Which strain along [1-100] under uniaxial stress gives Te (P3_121) a density of 6.822 g/cm³, to within 0.006 g/cm³? Calculations with LDA in the unnamed plane-wave code are used to find out. Consider only -2, -1, 0, +1 and +2 %, since runs at any other setting are not possible here.

We begin at 0 % and obtain 6.759 g/cm³. The current result is too low. It is known that stretching a crystal usually lowers its density. The search therefore moves to −2 %, which gives 6.819 g/cm³. The tolerance is satisfied, and the search is complete.